The aim is to find the pressure at which ZrTiSn2O6 (P4mm) has a density of 5.95 g/cm³, within 0.02 g/cm³. Each run is a PET-MAD-S 1.6 calculation in UPET 0.3.1. Runs are possible at 0, 2, 4 and 8 GPa only.

The first run, at 0 GPa, gives 5.69 g/cm³. The current value is too low. Since pressure raises the density, the next run uses 4 GPa, which gives 5.94 g/cm³. This matches the target within tolerance. Two runs in total.